Biaxial strain in the (001) plane as a handle on the in-plane stress of ZrS3 (P2_1/m)

Task: find the biaxial strain in the (001) plane at which the in-plane stress of ZrS3 (P2_1/m) reaches -3.058 GPa, within 0.300 GPa. Each trial is an r2SCAN+D3(BJ) calculation in VASP. The settings that can be run are -2, -1, +1 and +2 %, and nothing in between.

A first calculation at +2 % yields 2.772 GPa.

So far the result is too high, and it is known that more stretching needs more tensile stress. The search therefore continues with +1 % and obtains 1.441 GPa.

Drawing a straight line through the last two results gives an estimate of about -2.4 %. We run at -2 %, the nearest available setting, and get -3.255 GPa.

Since this is within the tolerance, no further runs are needed. In total the search took three runs.